Target: a mean nearest-neighbour distance of 2.424 Å (tolerance 0.001 Å) for Mo3SnS8 (Pmm2), adjusted through the biaxial strain in the (010) plane. Method: PBE+D3(BJ), VASP. Calculations are available only at -1.2, 0, +1.2 and +2.4 %.

The search starts at +1.2 %, with a result of 2.432 Å.
The result is too high. The side of the next step is fixed by the fact that stretching a crystal usually moves its atoms apart, and the run at -1.2 % gave 2.418 Å.
A straight line through the last two runs reaches the target at about -0.2 %. The nearest available setting is 0 %, which gives 2.425 Å.
The result agrees with the target of 2.424 Å within the tolerance, so no further runs were made.